**Determination of the share of Bi replaced by Sb that sets the volume per atom of CdSnBi2 (I-42d)**

Calculations with r2SCAN in VASP 6.6.1 determine which share of Bi replaced by Sb brings the volume per atom of CdSnBi2 (I-42d) to 36.60 Å³, within 0.20 Å³. Runs are possible only at the following settings: 0, 25, 50, 75 and 100 %.

Run 1 is made at 0 %. Result: 38.27 Å³. Because the starting setting lies at the edge of the range and its result is too high, the remaining settings all lie on one side. Of these, 50 % is run next and yields 36.52 Å³. This is within the tolerance of the target, and the search stops after two runs. Interpolated between the calculated points, exactly 36.60 Å³ lies at about 47.7 %.